## Matching a required Debye temperature among crystals of four elements

Goal: a Debye temperature of 453 K, within 20 K, among 12 crystals of four elements. Candidates are run singly with MACE-MPA-0 in MACE. The candidates, with their known mean atomic mass:

```
candidate    structure  mean atomic mass (u)
ZrNbCo4Si4        C2/m                 53.22
Mg3PbTe2Se2         Cm                 86.66
TiTa2NbSi8        Pmm2                 60.61
Al2Ga4As5N        P3m1                 60.12
Co6Ni2SiGe3         Pm                 59.75
TiTaWN3            P-6                 75.78
SiGe3Sn2N8          Pm                 42.53
Cd6TeSe2S3        P3m1                 88.02
Hf3Co3Si2Ge        P-6                 93.45
Mg2In2HgPb          Pm                114.34
Zr2TiNbO8         Pmmm                 37.60
Zr2Hf2NbO10       R-3m                 52.82
```

The choice is guided by earlier results for crystals of four elements: where the mean atomic mass is higher, the Debye temperature is mostly lower. The first candidate is Hf3Co3Si2Ge, with a Debye temperature of 402 K. The result is below target. Next is Mg3PbTe2Se2, with a lower mean atomic mass of 86.66 u, giving 164 K. For Mg3PbTe2Se2, the result departs from the target despite its mean atomic mass. The search goes on. To raise the value, SiGe3Sn2N8 (mean atomic mass 42.53 u, so lower) is tried: 456 K. That meets the target within the tolerance. This crystal is the one sought, and the search ends here.